Finding a suitable Debye temperature among crystals that contain nitrogen

We have 16 crystals that contain nitrogen and want one whose Debye temperature is 506.16 K, give or take 20.00 K. The Debye temperature is calculated with UPET 0.3.1 at the PET-MAD-S 1.6 level, one crystal at a time. We can make use of the mean atomic mass, which is known for every candidate and given in this table.

| candidate | mean atomic mass (u) |
|---|---|
| YAl2N3 (P-3m1) | 31 |
| Hf2Ge3SnN8 (Pm) | 58 |
| Ta4CN (P312) | 125 |
| TaNbPN (P1) | 80 |
| HfNb2N3 (C2/m) | 68 |
| YSc2N3 (P-3m1) | 37 |
| Al4PN3 (P-43m) | 23 |
| Al2PN (P3m1) | 25 |
| ScAl2InN4 (R-3m) | 34 |
| ZrHfN2 (P6_3/mmc) | 74 |
| YScN2 (C2/m) | 40 |
| Sc2AlN3 (Immm) | 26 |
| Zr5SiN8 (R-3m) | 43 |
| TaMo2CN2 (P-6m2) | 69 |
| Al6In2As5N3 (Pm) | 51 |
| Zr6CN5 (P-3m1) | 52 |

In earlier results for crystals that contain nitrogen, the mean atomic mass and the Debye temperature mostly move in opposite directions, with a higher mean atomic mass going with a lower Debye temperature. This tells us which candidate to pick.

The search starts with TaMo2CN2, for which we obtain 581.01 K. The result is above the target, so the next candidate should have a higher mean atomic mass. We choose TaNbPN, with 80 u, and get 511.31 K. The result is near enough to 506.16 K, and this crystal is the one we wanted.